Search across 8 point defects in crystals that contain germanium. Target maximum gap near the Fermi level: 2.10 eV ± 0.09 eV. Each candidate is run with PBEsol in the unnamed plane-wave code.

Distance to the site's neighbours of the candidates, from earlier calculations:

| candidate | crystal structure | defect | mean distance to neighbours (Å) |
|---|---|---|---|
| Si7Ge3 | Imm2 | 6.67% As | 2.449 |
| CaTiGeO5 | C2/c | S-doped, cell of 32 atoms | 2.108 |
| Al6Ge5 | R-3c | Sn-doped, cell of 44 atoms | 2.777 |
| GeSn3O8 | C2/m | In-doped, cell of 48 atoms | 2.130 |
| MgZnGeSnO6 | R3 | In-doped, cell of 40 atoms | 2.103 |
| Ge3Sn3N8 | Pm | Al-doped, cell of 28 atoms | 1.880 |
| Mg2GeO4 | spinel | P-doped, cell of 56 atoms | 2.125 |
| Hf2SiGeO8 | I-4m2 | Ta-doped, cell of 48 atoms | 1.876 |

Among point defects in crystals that contain germanium, earlier results link a larger distance to the site's neighbours to a smaller maximum gap near the Fermi level in most cases. The search uses this to pick the next candidate.

The first crystal calculated is Ta-doped Hf2SiGeO8, with a maximum gap near the Fermi level of 4.04 eV. The result is above target, so In-doped GeSn3O8, with a larger distance to the site's neighbours of 2.130 Å, is next. It gives 1.00 eV. Line through the last two results: distance to the site's neighbours ≈ 2.038 Å. Nearest candidate left is In-doped MgZnGeSnO6 at 2.103 Å. It gives 2.06 eV. Match found after three runs: this is the crystal that was sought.